The question is at which biaxial strain in the (001) plane the lattice thermal conductivity at 300 K of Si (diamond) reaches 122.2 W/(m K), within 0.4 W/(m K). We answer it with PBEsol calculations in VASP. Only -3, -2, -1 and 0 % are possible settings for a run here.

We start at −1 % and get 130.3 W/(m K).

That is too high. One run does not tell us which way to go, so we try −3 % next and get 122.4 W/(m K).

This is close enough to 122.2 W/(m K), within the tolerance. The search ends after two runs.